A target maximum zone-centre phonon frequency without LO shift among crystals that contain carbon

The aim is to find, among 9 crystals that contain carbon, one with a maximum zone-centre phonon frequency without LO shift of 874.47 cm⁻¹, within a tolerance of 10.00 cm⁻¹. The calculations use PET-OMAD-S in UPET 0.3.1 and are done one candidate at a time. For all candidates the mean atomic mass is already known. It is listed here.

```
candidate,mean atomic mass (u)
HfW5CN5 (P3m1),98.31
HfTiC2 (Cm),62.59
HfTaNb2C2 (P3m1),94.88
Ta4WC5 (I4/m),96.77
Ti4CN3 (Pm-3m),30.69
Ta2CN (P4/mmm),96.98
NbSi4C5 (P3m1),26.53
ZrSi6Ge2C5 (R3m),33.22
SrScB4C4 (P4/m),22.39
```

We rely on a trend seen in earlier results for crystals that contain carbon. Those with a higher mean atomic mass mostly have a lower maximum zone-centre phonon frequency without LO shift.

First we calculate Ta2CN, which gives 603.84 cm⁻¹. The value lies below the target. The next candidate, ZrSi6Ge2C5, has a lower mean atomic mass of 33.22 u and yields 872.56 cm⁻¹. The search therefore ends with this crystal.